Which of the 12 crystals that contain scandium reaches a band gap of 4.79 eV, within 0.20 eV? To answer this, PBE calculations in Quantum ESPRESSO 7.5 are run for one candidate at a time.

Known in advance, the mean atomic mass of the candidates is shown below.

| candidate | mean atomic mass (u) |
|---|---|
| Sc2Se3 (Pnma) | 65.37 |
| Sc3SN2 (Immm) | 32.49 |
| Sc3Ta3Cd2 (P-4m2) | 112.82 |
| YScO3 (R3c) | 36.37 |
| LaSc2 (cubic Laves) | 76.27 |
| Sc5AlN6 (P31m) | 27.98 |
| ScAuSn (half-Heusler) | 120.21 |
| ScGa2InN4 (P3m1) | 44.41 |
| YScAl2O6 (R3) | 28.38 |
| Sc2FeSe4 (spinel) | 65.95 |
| ScInAsN (P3m1) | 62.18 |
| ScCo2Si2 (I4/mmm) | 43.80 |

Guiding the choice is a trend seen in earlier results for crystals that contain scandium, where a higher mean atomic mass mostly goes with a smaller band gap.

First in line is Sc2FeSe4, whose band gap is 0.00 eV. The value lies below the target, so the search turns to a lower mean atomic mass and takes YScAl2O6, at 28.38 u. This gives 4.66 eV. Here the search stops, since this crystal meets the target within the tolerance.